We ask at which strain along [0001] under uniaxial stress the mean nearest-neighbour distance of HfCuN2 (P3m1) reaches 2.0152 Å, within 0.0020 Å, and answer this with PBE calculations in VASP. Runs are available at -4.5, -3, -1.5 and 0 % and at no other settings.

At 0 %, the starting point, the result is 2.0255 Å. The value so far is too high. Since stretching a crystal usually moves its atoms apart, the next run moved to -3 %, which gave 2.0039 Å. The linear estimate based on the last two runs is about -1.4 %. Running at -1.5 %, the nearest setting on offer, gives 2.0142 Å. This meets the target: at -1.5 %, the result is 2.0142 Å, after three runs in total.